Among 10 crystals of three elements, one with an effective electron mass of 0.06 mₑ, within 0.01 mₑ, is sought. Candidates are calculated one at a time with LDA in SIESTA 5.4.2. Known values of minimum direct gap from earlier calculations:

\begin{tabular}{lrr}
\hline
candidate & structure & minimum direct gap (eV) \\
\hline
Mg2Zn3O5 & Imm2 & 1.78 \\
Al6AsN5 & P31m & 3.10 \\
MgBeO2 & P3m1 & 4.65 \\
Zn5HgSe6 & Pm & 0.66 \\
ZrHfS4 & P4/nbm & 0.56 \\
In3BN4 & P3m1 & 0.30 \\
KLiS & P4/nmm & 3.34 \\
ZnIn2Te4 & I-4 & 0.83 \\
Cd4SeS3 & Pm & 1.01 \\
Mg2BrCl3 & P3m1 & 4.60 \\
\hline
\end{tabular}

The choice is guided by earlier results for crystals of three elements: where the minimum direct gap is larger, the effective electron mass is mostly larger as well. The first result, for Mg2Zn3O5, is 0.25 mₑ. This is above the target. A candidate with a smaller minimum direct gap should help, and In3BN4 has one, at 0.30 eV. Its result is 0.07 mₑ. That meets the target of 0.06 mₑ, and the search stops after two runs.